Finding the biaxial strain in the (001) plane that gives BaSe (rock salt) the minimum direct gap we want

To find the biaxial strain in the (001) plane at which the minimum direct gap of BaSe (rock salt) comes to 3.634 eV (within 0.006 eV), I did a series of PBE0@PBE calculations with GPAW. The crystal structures were relaxed with PBEsol before these calculations. Runs are possible at -1.5, -0.75, 0, +0.75 and +1.5 % and at no setting in between.

I started at 0 %, which gave 3.678 eV. The value was above the target, so I added a run at -0.75 % to see the direction. That gave 3.633 eV. That was close enough, so the search ended after two runs. An interpolation between the runs places exactly 3.634 eV at about -0.733 %.